Among 13 copper-doped crystals, we look for one with a maximum gap near the Fermi level of 1.19 eV ± 0.06 eV. Candidates are calculated one by one with r2SCAN+rVV10 in the unnamed code. From earlier calculations, the candidates have the following distances to the site's neighbours:

```
candidate  crystal structure                      defect  mean distance to neighbours (Å)
InSe                     R3m  Cu-doped, cell of 28 atoms                            2.719
BiFeO3                   R3c  Cu-doped, cell of 40 atoms                            2.018
PtS                   P4_2/m  Cu-doped, cell of 32 atoms                            2.338
SiC                     P3m1  Cu-doped, cell of 70 atoms                            2.001
AlAgO2              P6_3/mmc  Cu-doped, cell of 32 atoms                            1.944
ZnSnAs2                I-42d  Cu-doped, cell of 32 atoms                            2.364
Ta2NiO6             P4_2/mnm  Cu-doped, cell of 36 atoms                            2.085
SrTiO3                I4/mcm  Cu-doped, cell of 40 atoms                            1.937
MgGeAs2                I-42d  Cu-doped, cell of 40 atoms                            2.348
NiMoO4                  P2/c  Cu-doped, cell of 24 atoms                            2.044
Nb2O5                   C2/c  Cu-doped, cell of 42 atoms                            1.966
MoSe2               P6_3/mmc  Cu-doped, cell of 24 atoms                            2.526
NaCdSb                  Pnma  Cu-doped, cell of 24 atoms                            2.722
```

Earlier results for copper-doped crystals show that those with a larger distance to the site's neighbours mostly have a smaller maximum gap near the Fermi level. This guides the choice.

The search starts with Cu-doped NaCdSb, which gives 0.42 eV. The value falls short of the target, so the choice moves to a smaller distance to the site's neighbours. Cu-doped PtS (2.338 Å) gives 0.24 eV. Cu-doped PtS moved the result away from the target, against the rule of thumb. So distance to the site's neighbours is not all that counts. The search continues. To raise the result, the next crystal has a smaller distance to the site's neighbours: Cu-doped SrTiO3, 1.937 Å, giving 1.50 eV. Drawing a straight line through the last two results gives a distance to the site's neighbours of about 2.036 Å. The closest remaining crystal is Cu-doped NiMoO4, at 2.044 Å, with 0.58 eV. The last two results give a linear estimate of about 1.973 Å for the distance to the site's neighbours. Among the rest, Cu-doped Nb2O5 (1.966 Å) is nearest. It gives 1.69 eV. A linear estimate puts the target at a distance to the site's neighbours of about 2.001 Å. Cu-doped SiC, at 2.001 Å, is the nearest remaining candidate and gives 1.18 eV. This matches the target of 1.19 eV, so this crystal is the one sought. The search ends after six runs.